The question here is which pressure brings the density of AgCl (rock salt) to 5.797 g/cm³, within 0.010 g/cm³. I ran r2SCAN in VASP to find it. The available runs cover 0, 0.5, 1, 1.5 and 2 GPa and nothing in between.

Starting at 0 GPa, I obtain 5.596 g/cm³. At this point the value was too low, and it is known that pressure raises the density. Following that, I tried 1 GPa, which gave 5.699 g/cm³. The linear estimate from the last two points is 1.95 GPa. I take 2 GPa as the nearest available setting. It gives 5.797 g/cm³. That is close enough, so no further runs were needed.

All runs described above are listed below in the order I made them.

| pressure (GPa) | density (g/cm³) |
|---|---|
| 0 | 5.596 |
| 1 | 5.699 |
| 2 | 5.797 |